We calculate the minimum optical phonon frequency of 13 crystals of space group P3m1 one by one with PBEsol in Quantum ESPRESSO until one reaches 34.83 cm⁻¹ within 5.00 cm⁻¹. The table shows the volume per atom of every candidate, taken from earlier calculations.

| candidate | volume per atom (Å³) |
|---|---|
| GaIn2As2P | 25.421 |
| YInN2 | 16.467 |
| ZnBeTe2 | 24.969 |
| Cd2SeS | 26.480 |
| GeC | 11.887 |
| Ga3P2N | 17.085 |
| TaNbC | 13.697 |
| Zn3CdTeS3 | 22.653 |
| ScGaIn2N4 | 14.081 |
| YAlN2 | 14.015 |
| Cd6Te3Se2S | 30.621 |
| Si3PbC4 | 12.058 |
| CaZn2SeS2 | 23.513 |

The search relies on earlier results for crystals of space group P3m1, in which a larger volume per atom mostly comes with a lower minimum optical phonon frequency. The first candidate is Ga3P2N, and its minimum optical phonon frequency comes out at 69.96 cm⁻¹. The last value lies above the target, so the next candidate needs a larger volume per atom. We choose Zn3CdTeS3 (22.653 Å³), which gives 35.25 cm⁻¹. The result identifies this crystal as the one sought, which completes the search.